**Finding the biaxial strain in the (10-10) plane that gives LaCuO2 (R-3m) a desired strain normal to the plane**

The question addressed here is at which biaxial strain in the (10-10) plane the strain normal to the plane of LaCuO2 (R-3m) reaches -0.766 %, within 0.100 %, and it is answered by PBEsol calculations in VASP 6.6.1. Calculations are available only at -1.6, -0.8, +0.8 and +1.6 %, so the answer can be given only in terms of these settings.

The first setting tried is -1.6 %, which gives 1.497 %. The present value is too high. Given that a crystal that is stretched in a plane usually gets thinner across it, the appropriate step is towards +0.8 %, and the run at that setting returned -0.737 %. Since this agrees with the target of -0.766 % within the tolerance, no further runs are needed.